## Biaxial strain in the (001) plane needed for a given mean nearest-neighbour distance in HfSiGeN4 (Cm)

The mean nearest-neighbour distance of HfSiGeN4 (Cm) is to be brought to 1.8381 Å, within 0.0020 Å, by varying the biaxial strain in the (001) plane. Each run is a PBE calculation in Quantum ESPRESSO. Only the settings -2.4, -1.2, 0, +1.2 and +2.4 % are available for runs.

First run: 0 %, giving 1.8491 Å. So far the value is too high, and stretching a crystal usually moves its atoms apart. Hence the next run uses −2.4 %. Result: 1.8298 Å. The last two runs give a linear estimate of about −1.4 %. At −1.2 %, the nearest available setting, the result is 1.8392 Å. The result is close enough to 1.8381 Å, and the search is complete after three runs.

Every run made so far is collected below, earliest first.

| strain (%) | mean nearest-neighbour distance (Å) |
|---|---|
| 0 | 1.8491 |
| −2.4 | 1.8298 |
| −1.2 | 1.8392 |